Finding a crystal with the wanted Debye temperature among crystals that contain indium

Which of 13 crystals that contain indium has a Debye temperature of 270.2 K, within 20.0 K? We calculate the Debye temperature one candidate at a time with PET-MAD-S 1.6 in UPET 0.3.1.

We already have the mean nearest-neighbour distance for all candidates from earlier calculations. Here they are:

<table>
<tr><th>candidate</th><th>structure</th><th>mean nearest-neighbour distance (Å)</th></tr>
<tr><td>MgAlInTe2S2</td><td>C2</td><td>2.4347</td></tr>
<tr><td>Al3GaInSb5</td><td>Cm</td><td>2.6806</td></tr>
<tr><td>In3SbAs2</td><td>I-4m2</td><td>2.6833</td></tr>
<tr><td>Al2In3Sb2P3</td><td>Cm</td><td>2.4913</td></tr>
<tr><td>Sc5InN6</td><td>Cmmm</td><td>2.2323</td></tr>
<tr><td>Ti4AlInC2</td><td>P-6m2</td><td>2.3214</td></tr>
<tr><td>Al5In3Sb8</td><td>P3m1</td><td>2.7089</td></tr>
<tr><td>Ga2InB2N5</td><td>I-4m2</td><td>1.7829</td></tr>
<tr><td>Y2ScAl2In3N8</td><td>Pm</td><td>2.2430</td></tr>
<tr><td>Al5InSb4As2</td><td>P3m1</td><td>2.5827</td></tr>
<tr><td>InCuAu</td><td>Imma</td><td>2.7130</td></tr>
<tr><td>GaInSb2</td><td>P3m1</td><td>2.7060</td></tr>
<tr><td>Al5InAs3P3</td><td>Cm</td><td>2.4115</td></tr>
</table>

Among crystals that contain indium, a larger mean nearest-neighbour distance has mostly gone with a lower Debye temperature in earlier results. We use that to guide the choice. The search begins with Al5In3Sb8. Its Debye temperature is 237.8 K. Too low a value calls for a smaller mean nearest-neighbour distance. The candidate In3SbAs2, with 2.6833 Å, is calculated next and gives 217.4 K. This time the rule of thumb did not hold: In3SbAs2 took us further from the target. So the mean nearest-neighbour distance is not all that matters here. The search goes on. The next candidate is Al5InSb4As2, selected for its smaller mean nearest-neighbour distance of 2.5827 Å, since the previous value was too low. Its result is 277.3 K. This crystal meets the requirement, which finishes the search after three runs.